## Finding the pressure that gives SrTiN2 (P4/nmm) a chosen effective hole mass

Let us ask at what pressure the effective hole mass of SrTiN2 (P4/nmm) equals 0.262 mₑ, allowing a tolerance of 0.004 mₑ. The answer comes from calculations with PBEsol, made in Quantum ESPRESSO. Only a discrete set of settings can be examined here, namely 0, 5, 10, 15 and 20 GPa.

We begin at 10 GPa and obtain 0.304 mₑ. Since the value is too high and a single run gives no direction, a further run follows at 20 GPa. It gives 0.263 mₑ. This lies within the tolerance of the target, so the search ends after two runs.